**Finding the share of Ca replaced by Mg at which CaO (rock salt) reaches a given lattice parameter a**

The task is to determine at which share of Ca replaced by Mg the lattice parameter a of CaO (rock salt) comes to 4.199 Å within 0.030 Å. Each run is a PBEsol calculation in Quantum ESPRESSO. We are restricted to the settings 0, 25, 50, 75 and 100 %, and no other runs can be performed.

Starting at 0 %, we find 4.768 Å. The first run sat at the very edge of the available settings, and its value came out too high. That leaves only one direction in which to move, so the next run uses 50 %. The result is 4.546 Å. The last step went the right way but not far enough, so we continue further to 75 %. This gives 4.401 Å. Since the last step helped but fell short, we go on to 100 %, which gives 4.216 Å. Since this is close enough to the target of 4.199 Å, no further runs are needed.